Target: a band gap of 4.11 eV, within 0.10 eV. Candidates: 12 crystals that contain silicon. Method: PBE in CP2K, one candidate per run. The geometries used here were relaxed with r2SCAN in an earlier step. The candidates and their known mean atomic masses:

```
candidate	structure	mean atomic mass (u)
ZrHfSi2Se8	C222	79.80
Pt2SiSn	Pmn2_1	134.24
HfTiSi2O8	P2	34.21
MgCdSiGeO6	R3	33.34
ZrHfSi2O8	P2	37.82
TiSi2O6	C222	22.23
HfTiSi2Ge2	C2	71.30
ZrSiO4	P2_1/c	30.55
HfPdSi	Pnma	104.33
Si5Ge2SnC4	Pm	37.70
Nb4SiC3	P6_3/mmc	54.47
HfTiSi2O8	Pmmm	34.21
```

In earlier results for crystals that contain silicon, those with a higher mean atomic mass mostly have a smaller band gap. The choice of candidate follows this trend.

Candidate one is HfTiSi2O8 (P2), at 2.53 eV. Too low, so the search moves to a lower mean atomic mass and takes TiSi2O6 (22.23 u), which yields 4.16 eV. The search ends here. This crystal meets the target of 4.11 eV.